The aim is to identify, among 14 crystals of 5 elements, a crystal whose formation energy is −1.6154 eV/atom within 0.1000 eV/atom. Calculations with PBE in GPAW are performed on one candidate at a time. The mean atomic mass of each candidate is already known and is listed in the following table.

| candidate | mean atomic mass (u) |
|---|---|
| In4Tl4I3Br4Cl (I4mm) | 126 |
| TiAl2GaSb2As2 (Pmm2) | 71 |
| Cs2CdPbBr3Cl3 (Cmmm) | 93 |
| K8Ag2Au2BiSb3 (Cm) | 94 |
| HfTaNb2MoC5 (Imm2) | 70 |
| Hf4Ti2SiGeO16 (Pmmm) | 49 |
| Y4Ti2MnCuO12 (P-1) | 38 |
| Al2Ga2InSb4As (Cm) | 87 |
| MgZnCdS2O (Cmc2_1) | 47 |
| BaSrMnSnO6 (P3m1) | 49 |
| Y2Re4SiGeC2 (Amm2) | 105 |
| BaSrTiPbO6 (Pmm2) | 58 |
| Zr3Ti3V2C4N4 (P2/m) | 39 |
| AlInBAs2P (C222_1) | 56 |

Prior results for crystals of 5 elements suggest that the formation energy is mostly higher where the mean atomic mass is higher, and the search makes use of this relation.

The first calculation concerns HfTaNb2MoC5 and yields a formation energy of −0.5692 eV/atom. This result is too high, so a crystal with a lower mean atomic mass is taken next: Zr3Ti3V2C4N4, whose mean atomic mass is 39 u. It gives −1.1641 eV/atom. Because this value is above the target, the next calculation concerns Y4Ti2MnCuO12, whose mean atomic mass is lower, at 38 u. It returns −2.9133 eV/atom. Taken together with the guiding rule, the results place the mean atomic mass of the desired crystal between 38 u and 39 u, in keeping with the target of −1.6154 eV/atom. No candidate yet to be examined has a mean atomic mass in this range, and the search therefore concluded without a result. Of the crystals computed, Zr3Ti3V2C4N4 came closest, with −1.1641 eV/atom.